The goal is a maximum zone-centre phonon frequency without LO shift of 226.8 cm⁻¹, within 20.0 cm⁻¹. The candidates are 11 crystals of the WC type. We compute them one by one using MACE-MPA-0 in MACE 0.3.16.

Here is the volume per atom of each candidate. We know these from earlier calculations.

| candidate | volume per atom (Å³) |
|---|---|
| CoPt | 13.7 |
| VC | 9.4 |
| NbP | 15.5 |
| TiCu | 14.5 |
| MoC | 10.3 |
| RuW | 15.1 |
| TiV | 15.5 |
| WC | 10.2 |
| CaEu | 42.8 |
| HfGa | 19.6 |
| WN | 9.8 |

Earlier results give us a hint for crystals of the WC type. Those with a larger volume per atom mostly have a lower maximum zone-centre phonon frequency without LO shift. We let this guide the choice.

We start with WN. The result is 577.9 cm⁻¹. The value is above the target. Next comes a crystal with a larger volume per atom: HfGa, at 19.6 Å³. Its result is 155.3 cm⁻¹. We fell short. So we pick TiV, which has a smaller volume per atom of 15.5 Å³. The result is 106.8 cm⁻¹. The result for TiV moved away from the target. That goes against the rule of thumb. So the volume per atom is not all that matters. We fell short. So we pick WC, which has a smaller volume per atom of 10.2 Å³. The result is 614.0 cm⁻¹. Draw a straight line through the last two results. It puts the target at a volume per atom of about 14.2 Å³. Of the crystals left, TiCu comes nearest, at 14.5 Å³. It gives 226.2 cm⁻¹. This is close enough to 226.8 cm⁻¹. So this crystal is the one we wanted.